## Pressure as a route to a target change in volume per atom in Bi3Se4 (R-3m)

Calculations with r2SCAN+D3(BJ) in VASP are used to find at which pressure the change in volume per atom of Bi3Se4 (R-3m) comes to −1.607 %, within 0.200 %. Runs could be performed at 0.5, 1, 1.5 and 2 GPa and at no other settings.

Starting at 2 GPa, the value obtained is −4.949 %. With the first run placed at the extreme end of the range and its result too low, the search could only move in one direction. 1 GPa was therefore tried next, giving −2.788 %. Drawing a straight line through the last two results puts the target near 0.45 GPa, so the next run is at 0.5 GPa, the closest setting available. It gives −1.507 %. That result is within the tolerance, and no further runs were needed.